Using PBEsol in Quantum ESPRESSO 7.5, we search for the share of S replaced by Se at which the Young's modulus of BaS (rock salt) equals 60.62 GPa to within 0.40 GPa. The only settings at which we can run the calculation are 0, 25, 50, 75 and 100 %.

The first run, at 50 %, gives 61.46 GPa. That lies above the target. With only one run we do not yet know which way to move, so we add a run at 100 %, which yields 57.62 GPa. We know now that the target lies between the values at 50 % and 100 %. A run at 75 %, in between, gives 59.50 GPa. The neighbouring settings 50 % and 75 % give results on either side of the target of 60.62 GPa, yet neither falls within the tolerance. The closer of the two is 50 %, with 61.46 GPa, and a straight line between the two results would reach the target at about 61 %.